Which of the crystals that contain arsenic has the wanted volume per atom

Which of 12 crystals that contain arsenic has a volume per atom of 18.90 Å³, within 0.40 Å³? Candidates are calculated one by one with PBEsol in SIESTA.

For all candidates, the mean atomic mass is available beforehand:

| candidate | mean atomic mass (u) |
|---|---|
| BaSrAsCl (P4/mmm) | 83.83 |
| AlInAsN (P3m1) | 57.68 |
| GaAuAsP (P3m1) | 93.15 |
| GaSbAs2 (R3m) | 85.33 |
| BeGeAs2 (R3m) | 57.87 |
| GaB3As4 (R3m) | 50.23 |
| Ca3Ag3AsP2 (P-6) | 64.52 |
| AlGaIn3As2P3 (Cm) | 68.39 |
| AlGa3InAs5 (R3m) | 72.56 |
| AlIn2BAs4 (Pmm2) | 70.89 |
| Ga4SbAs2P (Cm) | 72.68 |
| RbZn2AsSe (I-4m2) | 74.02 |

In earlier results on crystals that contain arsenic, mean atomic masses and volumes per atom mostly rise together: a higher mean atomic mass, a larger volume per atom. That guides the choice.

Starting with AlGa3InAs5 gives 24.36 Å³. To bring the value down, the next candidate has a lower mean atomic mass: AlInAsN (57.68 u). It returns 19.07 Å³. This is the crystal that was looked for.